Which of 11 crystals with the rock-salt structure had a mean nearest-neighbour distance of 2.58 Å, to within 0.03 Å, was determined by calculating one candidate at a time with r2SCAN+D3(BJ) in VASP.

For all candidates, the mean atomic mass had been known in advance:

```json
[
  {"candidate": "CsH", "mean atomic mass (u)": 66.96},
  {"candidate": "CaO", "mean atomic mass (u)": 28.04},
  {"candidate": "SrO", "mean atomic mass (u)": 51.81},
  {"candidate": "HgBr", "mean atomic mass (u)": 140.25},
  {"candidate": "MgS", "mean atomic mass (u)": 28.18},
  {"candidate": "SrSe", "mean atomic mass (u)": 83.30},
  {"candidate": "KF", "mean atomic mass (u)": 29.05},
  {"candidate": "HBr", "mean atomic mass (u)": 40.46},
  {"candidate": "AgBr", "mean atomic mass (u)": 93.89},
  {"candidate": "HgCl", "mean atomic mass (u)": 118.02},
  {"candidate": "LiBr", "mean atomic mass (u)": 43.42}
]
```

The choice of candidates followed earlier results for crystals with the rock-salt structure, in which a higher mean atomic mass mostly came with a larger mean nearest-neighbour distance.

The search started with HgBr, for which the result was 3.06 Å.

This was too high, so a crystal with a lower mean atomic mass came next: CsH, with 66.96 u. It gave 3.17 Å.

Contrary to the rule of thumb, CsH gave a result further from the target. The mean atomic mass evidently did not decide everything, and the search continued. Since the value was above the target, the search moved to a lower mean atomic mass with CaO, at 28.04 u, which gave 2.39 Å.

A linear estimate from the last two results placed the target near a mean atomic mass of 37.52 u. The closest remaining candidate was HBr, at 40.46 u, which gave 2.42 Å.

A result that low called for a higher mean atomic mass. The next candidate, SrO, with a mean atomic mass of 51.81 u, gave 2.57 Å.

After five runs, SrO was found to meet the target of 2.58 Å, with 2.57 Å.